Calculations with PET-MAD-S 1.6 in UPET are used to locate the strain along [001] under uniaxial stress at which the density of SrZrTiPbO6 (Pmm2) equals 6.490 g/cm³ to within 0.010 g/cm³. Runs are available only at -3, -1.5, 0, +1.5 and +3 %.

At 0 %, the starting point, the result is 6.522 g/cm³. Because stretching a crystal usually lowers its density, a value that is too high calls for a move toward +3 %. That run gives 6.417 g/cm³. From the last two runs, a straight line places the target at roughly +0.9 %, so the nearest available setting, +1.5 %, is run next and gives 6.467 g/cm³. The available settings do not reach 6.490 g/cm³ within the tolerance. It lies between the results for 0 % and +1.5 %, which are neighbours. +1.5 % is nearest, with 6.467 g/cm³. By linear interpolation, the target corresponds to about +0.9 %.